Finding the share of Sr replaced by Ca that gives Sr2BrN (R-3m) the wanted Poisson's ratio

We look for the share of Sr replaced by Ca at which Sr2BrN (R-3m) has a Poisson's ratio of 0.2513, within 0.0004, and run PBEsol calculations in VASP to find it. We can run the calculations only at 0, 25, 50, 75 and 100 %.

We start at 25 % and get 0.2503. The value is too low. With only one run we cannot tell the direction, so a second run at 0 % follows and gives 0.2512. We reach the target with 0 %, which gives 0.2512.